Below, 10 crystals that contain nitrogen are examined one at a time until one has a bulk modulus within 4.0 GPa of 123.5 GPa. Each bulk modulus is calculated with PET-OMat-S+D3(BJ) in UPET. We already have the volume per atom of every candidate from earlier calculations. These values are:

```
candidate	structure	volume per atom (Å³)
SiGe5N8	I-4	11.106
ZnGeN2	R3m	11.652
Sc4GaInN6	C2/m	11.212
LiZnN	half-Heusler	9.521
ScAlInN3	Cm	13.278
AlB5As3N3	C2	16.334
Sc4InN5	I4/m	11.518
InN	zinc blende	15.765
Sn3N4	P6_3/m	16.784
GaIn2B3P3N3	P31m	13.049
```

The choice is guided by what earlier results show for crystals that contain nitrogen: where the volume per atom is larger, the bulk modulus is mostly lower.

We start with ScAlInN3. Its bulk modulus is 151.3 GPa. The value is too high, which points to a larger volume per atom. The next choice, InN at 15.765 Å³, yields 126.2 GPa. The search therefore ends with this crystal.